The goal is to find, among 11 crystals that contain vanadium, a crystal whose density is 9.143 g/cm³ to within 0.200 g/cm³. The density was computed with PBEsol in Quantum ESPRESSO, candidate by candidate.

The table lists the mean atomic mass of each candidate, which was known beforehand:

<table>
<tr><th>candidate</th><th>mean atomic mass (u)</th></tr>
<tr><td>HfV3 (Cmmm)</td><td>82.83</td></tr>
<tr><td>VAuO3 (R-3)</td><td>59.18</td></tr>
<tr><td>V2MnCrO7 (C2)</td><td>29.16</td></tr>
<tr><td>V6CN2 (P312)</td><td>38.41</td></tr>
<tr><td>VF2 (fluorite)</td><td>29.65</td></tr>
<tr><td>VCoNiSi3 (R3m)</td><td>42.14</td></tr>
<tr><td>Sc2V2NiCu (P4/mmm)</td><td>52.34</td></tr>
<tr><td>Hf2VPtSi4 (Pm)</td><td>89.42</td></tr>
<tr><td>VFeO3 (R3c)</td><td>30.96</td></tr>
<tr><td>NbVO4 (Pmma)</td><td>34.64</td></tr>
<tr><td>VIr3 (Cu3Au type)</td><td>156.90</td></tr>
</table>

The earlier results for crystals that contain vanadium point to a trend: a higher mean atomic mass mostly goes along with a higher density. That's what guides the choice here. First up: VIr3, with a density of 19.081 g/cm³. That's too high, so next is a crystal with a lower mean atomic mass: HfV3, at 82.83 u. It gives 9.176 g/cm³. This one meets the target of 9.143 g/cm³, so the search ends here after two runs.